### Search over share of Sn replaced by Si for the volume per atom of ZnSnP2 (I-42d)

At which share of Sn replaced by Si does the volume per atom of ZnSnP2 (I-42d) reach 18.729 Å³, within 0.200 Å³? Calculations with PET-OMAD-S in UPET 0.3.1 answer this. Values are available at 0, 25, 50, 75 and 100 %. Other settings have no entries.

Run 1 is at 25 %. The result is 21.355 Å³. This is too high. One run does not show which way to go, so a second run is made at 50 %. It gives 20.437 Å³.

Drawing a straight line through the last two results puts the target near 97 %. The closest setting we can use is 100 %. The result is 18.720 Å³. This is within the tolerance. The search ends here.